### Which of the crystals of space group P3m1 has the wanted minimum direct gap

Which crystal, of 12 crystals of space group P3m1, reaches a minimum direct gap of 1.078 eV, within 0.100 eV? Candidates are calculated singly with PBEsol in SIESTA 5.4.2. The structures used here are r2SCAN relaxations. The mean atomic mass of each candidate is already known:

```
candidate  mean atomic mass (u)
YAgTe2                      113
Al5GaAs6                     55
HfSi3C4                      39
GaAl3N4                      26
Al5GaN6                      24
YScIn2N4                     52
In3AsP2                      80
Al5GaSb6                     78
YSc3In4N8                    50
SiGe7                        67
Al5GaP6                      33
Al2SbP                       52
```

For crystals of space group P3m1, earlier results link a higher mean atomic mass to a smaller minimum direct gap in most cases, which helps pick the next candidate. First: YScIn2N4. Result: 0.866 eV. Since the value is too low, YSc3In4N8 is tried next for its lower mean atomic mass of 50 u. It gives 1.105 eV. A match. Search finished after two runs.